Which of 13 crystals that contain silver has a mean nearest-neighbour distance of 2.452 Å, within 0.040 Å? To answer this, the mean nearest-neighbour distance is calculated with SevenNet-l3i5 in SevenNet for one candidate after another. The known mean atomic mass of all candidates is listed below.

```json
[
  {"candidate": "Ag3PO4", "structure": "P-43n", "mean atomic mass (u)": 52.32},
  {"candidate": "AlAgSb4O12", "structure": "P2/m", "mean atomic mass (u)": 45.22},
  {"candidate": "Ta6AgAu", "structure": "Pm-3", "mean atomic mass (u)": 173.82},
  {"candidate": "AgAuSn2", "structure": "Pnnm", "mean atomic mass (u)": 135.56},
  {"candidate": "TiAgRu2", "structure": "Heusler", "mean atomic mass (u)": 89.47},
  {"candidate": "BaLaAgTeO6", "structure": "F-43m", "mean atomic mass (u)": 60.77},
  {"candidate": "TmAg2B2C", "structure": "I4/mmm", "mean atomic mass (u)": 69.72},
  {"candidate": "Ba2LuAg3O6", "structure": "P4/mmm", "mean atomic mass (u)": 72.44},
  {"candidate": "Ag2PdSn", "structure": "Heusler", "mean atomic mass (u)": 110.22},
  {"candidate": "MnAg2N2", "structure": "P-3m1", "mean atomic mass (u)": 59.74},
  {"candidate": "CoCu3Ag", "structure": "Imm2", "mean atomic mass (u)": 71.49},
  {"candidate": "ZrCrAgSe4", "structure": "P2/m", "mean atomic mass (u)": 81.00},
  {"candidate": "AlGa2Ag3S6", "structure": "P31m", "mean atomic mass (u)": 56.87}
]
```

Earlier results for crystals that contain silver show that those with a higher mean atomic mass mostly have a larger mean nearest-neighbour distance. This guides the choice of candidates.

A first calculation for Ag3PO4 gives a mean nearest-neighbour distance of 1.886 Å.

That is too low. A candidate with a higher mean atomic mass is needed, so Ag2PdSn (110.22 u) comes next and gives 2.877 Å.

A linear estimate from the last two results places the target near a mean atomic mass of 85.39 u. The closest remaining candidate is TiAgRu2 (89.47 u), which gives 2.714 Å.

From the last two results, a straight line reaches the target at a mean atomic mass of roughly 56.12 u. The remaining candidate closest to this is AlGa2Ag3S6, at 56.87 u, and it gives 2.435 Å.

This is the crystal the search was looking for.